Using VASP with PBEsol, we screen 15 films that contain palladium one by one for a net spin moment per atom of 1.00 μB within 0.07 μB. Earlier calculations give the density of states near the Fermi level of each candidate:

| candidate | crystal structure | film | DOS within 0.2 eV of the Fermi level (states/eV per atom) |
|---|---|---|---|
| Fe3CoNiPd(010) | Amm2 | 5.5 Å | 1.116 |
| Co2NiPd(110) | Pmmm | 4.2 Å | 1.248 |
| Mn3AuPd2(010) | Cmmm | 6.0 Å | 0.603 |
| Fe3Pd(111) | Cu3Au type | 4.2 Å | 1.300 |
| Ni2Pd3(111) | – | 11 Å, Ni at the surface | 1.892 |
| CoNiPd(11-20) | P3m1 | 7.8 Å | 1.224 |
| Co4AgPd(110) | – | 7 Å, Ag at the surface | 0.915 |
| Mn2NiPd(110) | P4/mmm | 8.1 Å | 0.570 |
| Co5Pd2(110) | – | 9 Å, Pd at the surface | 1.101 |
| FeNi4Pd2(100) | C2/m | 4.2 Å | 1.592 |
| Pd3Pt2Ru(101) | – | 14 Å, Ru at the surface | 1.722 |
| Fe3NiPd(001) | – | 13 Å, Pd at the surface | 0.802 |
| Mn2FeCuPd2Si2(110) | – | 8 Å, Cu at the surface | 0.499 |
| Ni4PdPt2(11-20) | R3m | 6.6 Å | 1.721 |
| Co3NiPd(001) | – | 8 Å, Ni at the surface | 1.368 |

Guided by earlier results, in which films that contain palladium with a higher density of states near the Fermi level mostly show a smaller net spin moment per atom, the search proceeds accordingly. The first candidate, Fe3NiPd(001), gives 1.81 μB. The result exceeds the target. Next is Co3NiPd(001), with a higher density of states near the Fermi level of 1.368 states/eV per atom, which yields 1.30 μB. The linear estimate is a density of states near the Fermi level of about 1.701 states/eV per atom. Ni4PdPt2(11-20), whose density of states near the Fermi level is 1.721 states/eV per atom, comes nearest and gives 0.56 μB. A linear estimate places the target near a density of states near the Fermi level of 1.511 states/eV per atom. The closest remaining candidate, FeNi4Pd2(100) at 1.592 states/eV per atom, yields 0.96 μB. This crystal meets the target of 1.00 μB, ending the search after four runs.